The biaxial strain in the (001) plane at which CoSi2 (fluorite) reaches a target strain normal to the plane

For CoSi2 (fluorite), the biaxial strain in the (001) plane is to be found at which the strain normal to the plane comes to 1.94 % ± 0.30 %. Each setting is calculated with SevenNet-l3i5 in SevenNet 0.13.0. Within this protocol, a run can be made at each of -2, -1, +1 and +2 %, and at no setting outside this list.

The first run, at +1 %, gives −1.61 %.

The present result is too low, and a crystal that is stretched in a plane usually gets thinner across it. This points to −1 % as the next setting. There the value comes out at 1.79 %. With this the target of 1.94 % is met within the tolerance, and the search is complete.